This section follows a search for the pressure that brings the band gap of CsPbI2Cl (Pmmm) to 2.20 eV, with a tolerance of 0.02 eV, based on PBE runs in VASP. Runs are available at 0, 1, 2, 3 and 4 GPa and at no other settings, which means the setting in question can only be one of these.

The search begins at 0 GPa, where the result is 2.40 eV. With the first run placed at an extreme setting and its result too high, the remaining choices all lay on one side of it. The search therefore continued with 2 GPa, and the result there was 2.36 eV.

Continuing in the same direction, the next run at 4 GPa gives 1.99 eV. A linear estimate from the last two results places the target near 2.9 GPa. The closest setting available is 3 GPa, where the value is 2.20 eV. That is close enough to 2.20 eV to fall within the tolerance, and no further runs were needed.